Which of 13 films with (110) faces that contain platinum has a work function of 3.8 eV, to within 0.1 eV? I answer it with PBEsol in VASP 6.6.1, one candidate after another. Earlier calculations give the mean nearest-neighbour distance for each candidate, listed below.

```
candidate        crystal structure                    film  mean nearest-neighbour distance (Å)
LiLu2Pt(110)               Heusler                   9.6 Å                               2.8762
Ni2Pt(110)                  I4/mmm                   5.6 Å                               2.4357
Zr2CuPt(110)                P4/mmm                   9.4 Å                               2.7050
Al4Co2NiPt(110)             P4/mmm                   8.0 Å                               2.4455
CuPtO2(110)                   Pmna                   6.6 Å                               1.9173
PtReTe2S2(110)                Imm2                   5.1 Å                               2.3960
ZnCuPt2(110)               Heusler                   8.5 Å                               2.5809
YPtSb(110)            half-Heusler                  13.8 Å                               2.7635
ZrPtSi(110)           half-Heusler                   6.4 Å                               2.5283
LiCdPtSn(110)                F-43m                   4.6 Å                               2.7616
FeNiPt2(110)                     –  8 Å, Ni at the surface                               2.5343
LaPtGe(110)                 I4_1md                   6.0 Å                               2.6122
FePt2Ru(110)                     –  8 Å, Ru at the surface                               2.5881
```

Among films with (110) faces that contain platinum, a larger mean nearest-neighbour distance mostly goes with a smaller work function, according to earlier results. That guides which candidate I try. Al4Co2NiPt(110) goes first, at 5.0 eV. Too high, so I move to a larger mean nearest-neighbour distance. YPtSb(110) has 2.7635 Å and comes out at 3.6 eV. A linear estimate places the target at a mean nearest-neighbour distance near 2.7181 Å. Among the remaining crystals, Zr2CuPt(110) with 2.7050 Å is closest. It gives 3.8 eV. This lies within the tolerance, so the search ends with this crystal after three runs.